This brief records a search for the thickness of a film with (110) faces that brings the ionisation energy of GaP (zinc blende) to 5.297 eV, to within 0.003 eV, using PBEsol as implemented in GPAW 26.7.0. The admissible settings are limited to 5.8, 9.6, 13.5 and 17.3 Å.

At 17.3 Å, the initial calculation yields 5.290 eV. An extreme setting was used for the first run, and the resulting value fell short of the target. The remaining settings all lie on one side of it. Of these, 13.5 Å came next and gave 5.298 eV. The target is thereby reached within the tolerance, which ends the search after a total of two runs.